Out of 16 bismuth-doped crystals that contain sulfur, we want one whose substitution energy comes to 1.497 eV, with a tolerance of 0.200 eV. The substitution energy is computed with PET-OMat-S+D3(BJ) in UPET, one candidate after another.

Here are the changes in volume per atom of the candidates, all from earlier calculations.

```
candidate,crystal structure,defect,change in volume (%)
WMoSeS3,P3m1,"Bi-doped, cell of 36 atoms",1.218
Mo4TeSe3S4,P3m1,"Bi-doped, cell of 36 atoms",2.406
WMoTeS3,P3m1,"Bi-doped, cell of 24 atoms",0.324
In4Se3S,P3m1,"Bi-doped, cell of 32 atoms",1.673
MoSnS4,P-6m2,"Bi-doped, cell of 24 atoms",0.903
WMo3Se3S5,Pm,"Bi-doped, cell of 24 atoms",1.679
WSeS,P-6m2,"Bi-doped, cell of 36 atoms",1.904
Zr2HfS6,P-3m1,"Bi-doped, cell of 36 atoms",1.821
Mo2Se3S,P3m1,"Bi-doped, cell of 24 atoms",4.514
Ga2SeS,P-6m2,"Bi-doped, cell of 32 atoms",3.494
CdHgSeS,R3m,"Bi-doped, cell of 28 atoms",2.118
Mo2TeS3,P3m1,"Bi-doped, cell of 24 atoms",0.278
HfSeS,P3m1,"Bi-doped, +1.5% biaxial strain in the (0001) plane, cell of 27 atoms",1.840
W2Se3S,P3m1,"Bi-doped, cell of 24 atoms",3.543
WMo3Se7S,P3m1,"Bi-doped, cell of 36 atoms",1.276
ZrSn2Se5S,P3m1,"Bi-doped, cell of 36 atoms",0.765
```

Within bismuth-doped crystals that contain sulfur, earlier results link the two properties. Crystals with a larger change in volume per atom mostly have a higher substitution energy, and we pick the next candidate with this in mind. For Bi-doped Zr2HfS6, the first crystal we try, the result is 4.924 eV. The value is above the target, so we go to a smaller change in volume per atom. Bi-doped Mo2TeS3, with 0.278 %, gives 0.811 eV. A linear estimate from the last two results points to a change in volume per atom of roughly 0.535 %. The closest candidate left is Bi-doped WMoTeS3, at 0.324 %, which gives 0.823 eV. The value is below the target, so we go to a larger change in volume per atom. Bi-doped MoSnS4, with 0.903 %, gives 1.240 eV. The last two results give a linear estimate of about 1.260 % for the change in volume per atom. Of the crystals still left, Bi-doped WMo3Se7S is closest at 1.276 %. Its result is 1.740 eV. Drawing a straight line through the last two points, we expect the target near a change in volume per atom of 1.095 %. We pick Bi-doped WMoSeS3 (1.218 %), the nearest remaining, and get 1.631 eV. This is the one we were looking for, found after six runs.